**Finding the pressure at which La2Al6AuPt (Cm) reaches a given mean nearest-neighbour distance**

To find the pressure that gives La2Al6AuPt (Cm) a mean nearest-neighbour distance of 2.6318 Å within 0.0010 Å, I ran SevenNet-0 calculations in SevenNet. Settings other than 0, 1, 2 and 4 GPa cannot be run.

I started at 4 GPa, which gives 2.6191 Å. The value so far is too low. Since pressure usually brings the atoms closer together, the next run was 1 GPa, which gave 2.6400 Å. The last two runs give a linear estimate of about 2.2 GPa. The next run is at 2 GPa, the nearest setting, and gives 2.6324 Å. The result is within the tolerance. The search is finished after three runs.